We want to find the strain along [010] under uniaxial stress at which the transverse strain of ZrNiPt2Ge4 (Pm) reaches 0.8 %, within 0.1 %. We answer this with calculations using PET-OMat-S in UPET 0.3.1. Only the following settings are possible for the runs: -2, -1, +1 and +2 %.

We start at +2 %. The result is −0.9 %. It is known that a crystal that is stretched in one direction usually shrinks across it. The current value is too low, so the next setting was −1 %. This run gave 0.4 %. A linear estimate from the last two runs gives about −1.9 %. The closest setting we have is −2 %. The run there gives 0.8 %. That is close enough to the target of 0.8 %. The search stops here.

The table below lists all runs in the order they were made.

| strain (%) | transverse strain (%) |
|---|---|
| 2 | −0.9 |
| −1 | 0.4 |
| −2 | 0.8 |